## Locating the share of Hf replaced by Zr at which Hf3SeS5 (single layer) reaches a target formation energy

For Hf3SeS5 (single layer), we search for the share of Hf replaced by Zr that brings the formation energy to −1.5275 eV/atom within 0.0010 eV/atom. Each run is a PBEsol calculation in VASP. Only the settings 0, 33.3, 66.7 and 100 % can be computed, and the search is restricted to these values.

The first run, at 66.7 %, gives −1.5343 eV/atom.

The result lies below the target, but a single run says nothing about the direction. A second run at 100 % gives −1.5271 eV/atom.

With this result inside the tolerance, the search is complete. It took two runs in total.